The question is which of 14 crystals that contain tin has a bulk modulus within 2.00 GPa of 17.96 GPa. PET-OMAD-S calculations in UPET 0.3.1 are done for one candidate at a time. Values of the volume per atom from earlier calculations are available for the candidates and are summarised below.

| candidate | structure | volume per atom (Å³) |
|---|---|---|
| SiGe4Sn | I-4m2 | 24.04 |
| Si4Ge5Sn | Cm | 22.46 |
| Si8Ge6SnC | Cm | 20.22 |
| GeSn3C2 | P3m1 | 19.56 |
| Pt3Sn | Cu3Au type | 16.04 |
| Tl2CdSnSb4 | Cm | 35.35 |
| Sr6SnO8 | Fm-3m | 17.04 |
| GeSn2Pb2 | Imm2 | 34.78 |
| Cd2SnSe3 | I4/mmm | 23.56 |
| Zn4SiSn3P8 | C2 | 21.36 |
| Si8GeSn | P1 | 21.42 |
| Y3Mg2Sn | P-3m1 | 25.70 |
| SiGe2Sn3 | Imm2 | 27.84 |
| CsSnI2Cl | Pmmm | 40.47 |

Earlier results for crystals that contain tin show that those with a larger volume per atom mostly have a lower bulk modulus. This was used to guide the choice.

Y3Mg2Sn is calculated first. Its bulk modulus is 48.66 GPa. The value exceeds the target. Next is SiGe2Sn3, whose volume per atom is larger, at 27.84 Å³. The result is 52.05 GPa. For SiGe2Sn3, the result moved away from the target despite the rule of thumb. This indicates that volume per atom alone is not decisive. Because the result is too high, GeSn2Pb2 is calculated next, as its volume per atom of 34.78 Å³ is larger. It gives 37.47 GPa. Because the result is too high, CsSnI2Cl is calculated next, as its volume per atom of 40.47 Å³ is larger. It gives 17.44 GPa. This is the crystal being searched for, and the search ends after four runs.